### A search over films that contain phosphorus for a target minimum direct gap

We have 10 films that contain phosphorus. We want one with a minimum direct gap of 0.75 eV, give or take 0.05 eV. Each candidate is calculated separately with PBE in CP2K 2026.2. The table below lists the mean nearest-neighbour distance for each candidate. These values come from earlier calculations.

```
candidate         crystal structure                    film  mean nearest-neighbour distance (Å)
BP(110)                 zinc blende                  19.2 Å                                1.949
Al2PN(11-20)                   P3m1                   6.9 Å                                1.970
YPbPSe(110)                  P4/mmm                  11.8 Å                                2.843
Al2GaAs2P(11-20)               P3m1                   5.9 Å                                2.421
InP(110)                          –   8 Å, P at the surface                                2.546
Ba3Zn6As4P2(101)                  –  12 Å, P at the surface                                2.644
GaInAsP(11-20)                  R3m                   4.1 Å                                2.424
Al6SbAsP4(100)                    –  8 Å, Sb at the surface                                2.373
In2PN(11-20)                   P3m1                   3.9 Å                                2.192
Al2AsP(11-20)                   R3m                   5.9 Å                                2.386
```

We can lean on earlier results for films that contain phosphorus. In those, the minimum direct gap is mostly smaller where the mean nearest-neighbour distance is larger. So we pick candidates with that in mind. The first candidate is YPbPSe(110). Its minimum direct gap comes out at 0.26 eV. We fell short. So we pick Ba3Zn6As4P2(101), which has a smaller mean nearest-neighbour distance of 2.644 Å. The result is 0.43 eV. Draw a straight line through the last two results. It puts the target at a mean nearest-neighbour distance of about 2.269 Å. Of the crystals left, In2PN(11-20) comes nearest, at 2.192 Å. It gives 1.64 eV. Fit a line through the two latest results. It suggests a mean nearest-neighbour distance of roughly 2.524 Å. Among the rest, InP(110) is closest with 2.546 Å. That gives 1.18 eV. Look at the window first. By our rule and the results, the mean nearest-neighbour distance we want sits between 2.546 Å and 2.644 Å. Now look at what is left to try. Nothing untried lands between those two values. The nearest result came from Ba3Zn6As4P2(101), with 0.43 eV.